For CaCo2CO (Fmmm), we look for the pressure at which the lattice parameter b comes to 8.5898 Å, within 0.0040 Å. Each run is a calculation with PBE in VASP 6.6.1. Calculations are available only at the following settings: 0, 2, 4 and 8 GPa.

The first run, at 0 GPa, gives 8.6164 Å. The value so far is too high. Since pressure usually shortens the lattice parameters, the next setting should lie on the side this indicates, so we try 4 GPa. It gives 8.5656 Å. A linear estimate from the last two runs puts the target at about 2.1 GPa. The nearest setting we can use is 2 GPa, and it gives 8.5890 Å. That is close enough to 8.5898 Å, and the search stops after three runs.

All the runs discussed so far appear in the table below, listed in the order they were done.

| pressure (GPa) | b (Å) |
|---|---|
| 0 | 8.6164 |
| 4 | 8.5656 |
| 2 | 8.5890 |